Target: a band gap of 5.591 eV for ZrHfO4 (Cmmm), within 0.009 eV. The setting varied is strain along [100] under uniaxial stress, and the band gap is calculated with HSE06@PBE using GPAW. Before these calculations, all structures were relaxed using PBEsol. Runs are available only at 0, +1, +2 and +3 %.

Run 1 was made at 0 % and gave 5.644 eV.

Too high at the extreme setting means every candidate left lies on one side of it. The next run uses +1 % and returns 5.587 eV.

The result meets the target (5.591 eV) within tolerance. Search complete.